We want to find the share of Al replaced by Ti at which the maximum zone-centre vibration frequency of AlN (rock salt) reaches 574.2 cm⁻¹, within 5.0 cm⁻¹. To answer this, we run r2SCAN calculations in VASP. The settings open to us are limited to 0, 25, 50, 75 and 100 %, so only these can be considered.

A first run at 75 % gives a value of 590.6 cm⁻¹. The value is above the target. With only one run we cannot yet tell the direction, so we try 100 % next, which gives 564.1 cm⁻¹. At this point the search stops. The results for 75 % and 100 %, two adjacent settings, enclose the target of 574.2 cm⁻¹, but neither is within the tolerance, and no setting lies between them. Of the two, 100 % comes closest with 564.1 cm⁻¹. Interpolating linearly, one would expect the target near 90 %.